Finding a crystal with a chosen formation energy among crystals of space group Pmc2_1

We have 10 crystals of space group Pmc2_1, and we want to find one with a formation energy of -0.314 eV/atom, within 0.060 eV/atom. The formation energy is calculated with r2SCAN in the unnamed plane-wave code, one candidate at a time.

We already know the mean atomic mass of every candidate. It is shown in the table below.

```
candidate     mean atomic mass (u)
InAgSnO4                      57.9
K2SrCdSb2                     87.0
NiPdSn2                      100.6
MgZnTe2                       86.2
TiPtSi2                       74.8
Ni3IrSi4                      60.1
Li2MnFeAs2O8                  28.7
Zr2WMoSi4Ge4                  72.1
Zr2S3O                        49.1
NiIrGe2                       99.0
```

Earlier results for crystals of space group Pmc2_1 show that those with a higher mean atomic mass mostly have a higher formation energy as well. We can use this to guide our choice among the candidates.

1. To begin, we calculate K2SrCdSb2 and obtain a formation energy of -0.787 eV/atom.
2. Too low. So the next pick has a higher mean atomic mass. NiPdSn2, with 100.6 u, gives -0.319 eV/atom.

We can stop here: this crystal meets the target of -0.314 eV/atom.